Calculations with MACE-MPA-0 in MACE search 16 crystals of space group P-6 that contain nitrogen for a maximum zone-centre phonon frequency without LO shift of 549.52 cm⁻¹, within 10.00 cm⁻¹, one candidate at a time.

For each candidate, earlier calculations already provide the bulk modulus. The following table summarises these values.

```
candidate   bulk modulus (GPa)
V3Al3N8                    135
TaMoN2                     269
ZrTaN2                     222
Ge3Sn3N8                   121
Hf2Ti3CrN6                 212
TaCrN2                     243
Ta2MoN3                    292
Ta2NbN3                    362
Hf3Si3N8                   140
Zr3Si3N8                   101
TaNb5N6                    329
Ti3Si3N8                   122
Ta2VN3                     244
Hf3Sn3P5N3                  66
HfMoCN                     241
ZrWN2                      249
```

The choice follows a trend from earlier results for crystals of space group P-6 that contain nitrogen: those with a higher bulk modulus mostly have a lower maximum zone-centre phonon frequency without LO shift.

First in line is Hf3Si3N8, with a calculated maximum zone-centre phonon frequency without LO shift of 787.66 cm⁻¹. The value lies above the target, and TaNb5N6, with a higher bulk modulus of 329 GPa, comes next. The calculation yields 581.74 cm⁻¹. The linear estimate from the two latest results points to a bulk modulus near 359 GPa. The closest remaining candidate is Ta2NbN3, at 362 GPa, which yields 546.76 cm⁻¹. At 546.76 cm⁻¹, Ta2NbN3 lies close enough to 549.52 cm⁻¹, and three runs complete the search.